Matching a target effective hole mass within a set of crystals that contain lead

Which of 15 crystals that contain lead has an effective hole mass of 0.41 mₑ, to within 0.06 mₑ? To answer this, candidates are calculated one after another with PBE in GPAW 26.7.0. For each candidate, the band gap is available from earlier calculations. The values are as follows.

```
candidate,band gap (eV)
Pb6Te3SeS2 (P31m),1.0
CdPbSe2 (R-3m),0.4
La2TiPbO6 (R-3),2.2
Cs2GePbCl6 (Fm-3m),1.6
Pb2SeS (Cm),0.4
MgHfTiPbO6 (R3m),2.7
Zr2HfSnPb4O12 (I4mm),2.3
PbTiO3 (I4/m),2.3
ZnPb2S3 (P3m1),0.9
MoGePbO6 (P312),0.7
BaTi3Pb2O9 (P3m1),2.5
Cs2SnPbI3Cl3 (Pmmm),1.0
Pb6Se5S (Cm),1.2
PbTiO3 (Amm2),2.2
Cs2Pb2Br3Cl3 (P-4m2),1.9
```

Earlier results for crystals that contain lead show that those with a larger band gap mostly have a larger effective hole mass. This guides the choice of candidates. The first candidate is MgHfTiPbO6, with a calculated effective hole mass of 1.71 mₑ. As the result exceeds the target, the next candidate should have a smaller band gap. MoGePbO6, at 0.7 eV, is chosen and yields 0.64 mₑ. Since the result is too high, the search moves to a smaller band gap. The candidate CdPbSe2, whose band gap is 0.4 eV, gives 0.45 mₑ. It is thus the crystal that was sought, and the search ends here.